The goal is to find, among 12 crystals that contain cadmium, a crystal whose minimum optical phonon frequency is 125 cm⁻¹ to within 4 cm⁻¹. The minimum optical phonon frequency was computed with PBEsol in VASP, candidate by candidate.

Here is the bulk modulus for each candidate, taken from earlier calculations:

```
candidate  structure  bulk modulus (GPa)
ZnBeCdSe3       P3m1                62.2
CdSnS2        P4/mmm                70.3
Cd2HgTe3       I-4m2                41.6
CdCuO2         P-4m2               130.6
Cd3BN3        P4/mmm               117.9
ZrCdO3           R3c               176.7
Cd3Te2S        I-4m2                47.0
Li2CdSiO4       C2/m               106.1
Cd6SeS5         P3m1                59.9
ZnIn4CdO8      F-43m               144.5
Li2CdPb      Heusler                37.5
MgZn2CdS4         Pm                67.2
```

For crystals that contain cadmium, earlier results suggest that those with a higher bulk modulus mostly have a higher minimum optical phonon frequency too. That helps narrow down which candidate to try. First up: Li2CdPb, with a minimum optical phonon frequency of 74 cm⁻¹. That's too low, so next is a crystal with a higher bulk modulus: Li2CdSiO4, at 106.1 GPa. It gives 122 cm⁻¹. It's within the tolerance, so this is the one. Total: two runs.